Which of 15 crystals of space group R32 had a density of 6.9 g/cm³, within 0.3 g/cm³? To find out, we calculated the density of one candidate at a time, using MACE-MPA-0 in MACE. We already had the mean atomic mass of all candidates, as shown in the table below.

\begin{tabular}{lr}
\hline
candidate & mean atomic mass (u) \\
\hline
Sc2TiBiO6 & 44.28 \\
Pd5Sn & 108.47 \\
Sc2PbB2Se7 & 72.63 \\
MgNbAl2O6 & 26.72 \\
SrZrGa2O6 & 41.43 \\
BaSnO3 & 60.81 \\
ZrIn2PbO6 & 62.41 \\
GdGa3B4O12 & 30.08 \\
LaScIn2O6 & 50.95 \\
Hf3Nb3Si2 & 108.79 \\
TaMo2N3 & 69.15 \\
Ca2SiCO6 & 21.62 \\
YAl2BiO6 & 44.78 \\
LiP2HO6 & 16.59 \\
GaIn3O6 & 51.02 \\
\hline
\end{tabular}

We used a trend seen in earlier results for crystals of space group R32: those with a higher mean atomic mass mostly had a higher density. This guided which candidate we picked.

We started with MgNbAl2O6. Its density was 4.6 g/cm³. This was too low, so next we chose a crystal with a higher mean atomic mass: GaIn3O6, whose mean atomic mass is 51.02 u. It gave 6.8 g/cm³. This crystal met the target of 6.9 g/cm³ within the tolerance, so we stopped.